# Finding a target longitudinal speed of sound among crystals that contain antimony

This search looked among 10 crystals that contain antimony for one with a longitudinal speed of sound of 6.779 km/s, within 0.100 km/s. Candidates were calculated one after another using SevenNet-l3i5+D3(BJ) in SevenNet 0.13.0.

The following table lists the mean atomic mass of each candidate, which was known before any calculation.

| candidate | structure | mean atomic mass (u) |
|---|---|---|
| Al5GaIn2Sb4As4 | P1 | 76 |
| AlGa2InSbAs3 | Cm | 78 |
| CaMg2Sb2 | P-3m1 | 66 |
| TaBi2SbO8 | P2/c | 71 |
| GaIn5Sb6 | Cm | 115 |
| In4SbAs2P | Amm2 | 95 |
| NaSbSe2 | R-3m | 76 |
| GaIn4Sb5 | I-4 | 114 |
| NaLiNbSbO6 | R3 | 34 |
| Al5SbAs2P2 | Imm2 | 47 |

Among crystals that contain antimony, a higher mean atomic mass mostly went with a lower longitudinal speed of sound in earlier results, and the search made use of this. The search began with In4SbAs2P, whose longitudinal speed of sound came out as 3.734 km/s. Since the value was too low, NaLiNbSbO6 was calculated next, as its mean atomic mass of 34 u was lower. The result was 7.084 km/s. The straight line through the two latest results met the target at a mean atomic mass of about 40 u, and Al5SbAs2P2, at 47 u, was the nearest candidate left. It gave 5.766 km/s. No crystal was found. Over three runs, the computed values, together with the search rule, narrowed the expected mean atomic mass to the range from 34 u to 47 u. No untried candidate lay in this range. The closest computed value was 7.084 km/s, for NaLiNbSbO6.